Target density among crystals that contain manganese

Among 10 crystals that contain manganese, one with a density of 4.5 g/cm³, within 0.1 g/cm³, is sought. Candidates are calculated one at a time with rigid-ion Morse in LAMMPS 22 Jul 2025.

Already known for all candidates is the mean atomic mass:

| candidate | mean atomic mass (u) |
|---|---|
| Mg3MnO4 (Pm-3m) | 24.0 |
| CaMnO2 (C2/m) | 31.8 |
| CaMnO2 (Pmmm) | 31.8 |
| Li2MnO2 (P-3m1) | 20.2 |
| MgTi2MnO6 (R3) | 27.1 |
| TiMnO3 (R3c) | 30.2 |
| MnCr2O4 (spinel) | 31.8 |
| Ca3MnO4 (C2/m) | 29.9 |
| BaMgMnO3 (Imm2) | 44.1 |
| MnCoO2 (R-3m) | 36.5 |

In earlier results for crystals that contain manganese, the density is mostly higher where the mean atomic mass is higher. Candidates are chosen accordingly.

The search starts with Ca3MnO4, whose density comes out as 3.8 g/cm³.

Too low. Next is MnCoO2, whose mean atomic mass is higher at 36.5 u, giving 5.9 g/cm³.

To bring the value down, TiMnO3 with a lower mean atomic mass (30.2 u) is calculated next: 4.7 g/cm³.

Mean atomic mass of the wanted crystal, as inferred from the results and the search rule: between 29.9 u and 30.2 u. No untried candidate lies in this range, so the search stops here. The closest value, 4.7 g/cm³, belongs to TiMnO3.